# GaIn3N4 (P3m1): the biaxial strain in the (0001) plane that gives a chosen volume per atom

This search looks for the biaxial strain in the (0001) plane that gives GaIn3N4 (P3m1) a volume per atom of 14.745 Å³, within 0.010 Å³. All runs use PBEsol in VASP 6.6.1. The available settings are 0, +0.5, +1 and +1.5 %. No others can be run.

The search starts at 0 %, which gives 14.466 Å³. Current value: too low. Since stretching a crystal usually gives it more volume, the search moves toward +0.5 %. The run at +0.5 % gives 14.560 Å³. A straight line through the last two runs reaches the target at about +1.48 %. The nearest available setting is +1.5 %. It gives 14.746 Å³. This lies within the tolerance. The search ends.